Searching among single layers that contain carbon for a chosen density of states near the Fermi level

Among 12 single layers that contain carbon, the aim is to find one with a density of states near the Fermi level of 0.877 states/eV per atom, within 0.010 states/eV per atom. The density of states near the Fermi level is calculated with rev-vdW-DF2 in VASP, one candidate at a time.

The table below lists the mean nearest-neighbour distance for each candidate. These values come from earlier calculations.

```
candidate	mean nearest-neighbour distance (Å)
Ti2Te2C	2.378
VInGeC	2.321
Nb2CS2	2.337
Si3SnPbC3	2.062
Ge2C3	1.806
GePbTeC	2.280
SiSnPbC	2.207
Si2Pb3C3	2.048
Ge2PbC3	1.962
FeC2S2N2	1.424
Si4SnPbC4	2.028
LiC12	1.502
```

For single layers that contain carbon, those with a larger mean nearest-neighbour distance have mostly shown a higher density of states near the Fermi level in earlier results. The choice of the next candidate follows this pattern. The calculation begins with Si4SnPbC4 and yields 0.178 states/eV per atom. This result is too low. A crystal with a larger mean nearest-neighbour distance is taken next. This is Ti2Te2C, with a mean nearest-neighbour distance of 2.378 Å, and it gives 0.875 states/eV per atom. This crystal meets the target of 0.877 states/eV per atom within the tolerance. Two runs were needed in total.